Search for a target change in volume per atom among iridium-doped crystals

Out of 13 iridium-doped crystals, I wanted one whose change in volume per atom came to 2.6 % within 0.1 %. I ran HSE06 calculations in the unnamed plane-wave code, one candidate after another. Earlier calculations had given the distance to the site's neighbours for every candidate, listed below.

```
candidate  crystal structure                      defect  mean distance to neighbours (Å)
GaSb             zinc blende  Ir-doped, cell of 32 atoms                             2.54
SiO2                  P3_221  Ir-doped, cell of 27 atoms                             1.88
Ag3Pt             Cu3Au type  Ir-doped, cell of 32 atoms                             2.86
ZrO2                P4_2/nmc  Ir-doped, cell of 48 atoms                             1.99
HfO2                P4_2/nmc  Ir-doped, cell of 24 atoms                             2.00
Al                      Immm  Ir-doped, cell of 48 atoms                             2.76
TiPt3             Cu3Au type  Ir-doped, cell of 32 atoms                             2.74
AuSn               NiAs type  Ir-doped, cell of 32 atoms                             2.75
Ti                       hcp  Ir-doped, cell of 36 atoms                             2.86
ZnTe             zinc blende  Ir-doped, cell of 32 atoms                             2.63
AlPt                   P2_13  Ir-doped, cell of 32 atoms                             2.58
AgPt3             Cu3Au type  Ir-doped, cell of 32 atoms                             2.77
SnO2                P4_2/mnm  Ir-doped, cell of 24 atoms                             2.01
```

In earlier results for iridium-doped crystals, the change in volume per atom was mostly smaller when the distance to the site's neighbours was larger, which I used to pick the next candidate.

First I calculated Ir-doped HfO2. Its change in volume per atom was 1.5 %.

Too low, so I moved to a smaller distance to the site's neighbours and tried Ir-doped SiO2, whose distance to the site's neighbours is 1.88 Å. The result was 2.6 %.

That was within the tolerance of the target, so this crystal was the one I was looking for.